Crystals of space group C2 screened for a wanted minimum direct gap

The aim was to find, among 14 crystals of space group C2, a crystal with a minimum direct gap of 3.5 eV within 0.1 eV. Calculations used PBE in VASP, one candidate after another.

Earlier calculations give the mean nearest-neighbour distance of every candidate. These values are listed below.

```
candidate,mean nearest-neighbour distance (Å)
LuB3O6,1.46
Cd4P6ICl,2.45
GeO2,1.76
MgTi2Hg3Se8,2.49
Si3SnS8,2.17
TeSe5,2.45
ScInN2,2.27
PdPtF8,1.93
LaYTa2O8,1.99
Ge3Pb2C5,2.06
Ga3In2P5,2.42
Li2HfWO6,1.98
TiGe2O6,1.77
Li2HfMoO6,1.97
```

We guided the choice by a trend seen in earlier results for crystals of space group C2. Those with a larger mean nearest-neighbour distance mostly show a smaller minimum direct gap.

1. We began with Cd4P6ICl, which gives 1.5 eV.
2. The result falls short of the target. Ge3Pb2C5, with its smaller mean nearest-neighbour distance of 2.06 Å, gives 0.9 eV.
3. The result for Ge3Pb2C5 runs against the expected trend. So the mean nearest-neighbour distance does not fully determine the outcome. To raise the result, we chose LuB3O6, whose mean nearest-neighbour distance is smaller (1.46 Å). This gives 5.4 eV.
4. A linear estimate places the target near a mean nearest-neighbour distance of 1.71 Å. The closest remaining candidate is GeO2, with 1.76 Å, which gives 3.5 eV.

This crystal meets the target of 3.5 eV, and the search ends.